Our goal is an ionisation energy of 5.966 eV for SiGe (P-3m1), within 0.050 eV, and the setting we can change is the thickness of a hydrogen-capped film with (11-20) faces. We find it by running HSE06 calculations in VASP 6.6.1. Before these calculations, the crystal structures had been relaxed with PBE. It helps to know from the start that runs are possible only at 4, 5.9, 7.9 and 9.9 Å and at no setting in between.

To start, we run the calculation at 7.9 Å. It gives 5.163 eV. The result is lower than we want, but one run cannot tell us the direction to take. We therefore make a second run at 5.9 Å, which gives 5.513 eV. We moved in the right direction, but not far enough. So we go on to 4 Å and get 5.965 eV. We have reached 5.966 eV within the tolerance, and the search ends here.

It helps to see all the runs side by side, so they are summarized below in the order in which they were done.

| thickness (Å) | ionisation energy (eV) |
|---|---|
| 7.9 | 5.163 |
| 5.9 | 5.513 |
| 4 | 5.965 |